This study addressed the strain along [0001] under uniaxial stress required for a minimum direct gap of 2.026 eV in AlGaCu2O4 (P-3m1), within 0.010 eV. The minimum direct gap was calculated with PBEsol using VASP. Only the settings -1, 0, +1 and +2 % were available for the calculations.

A first calculation was performed at 0 % and yielded 2.115 eV. With the value above the target and only one run available, the direction was unknown. A second run at +1 % gave 2.031 eV. The target of 2.026 eV was thus met within the tolerance, and no further runs were made.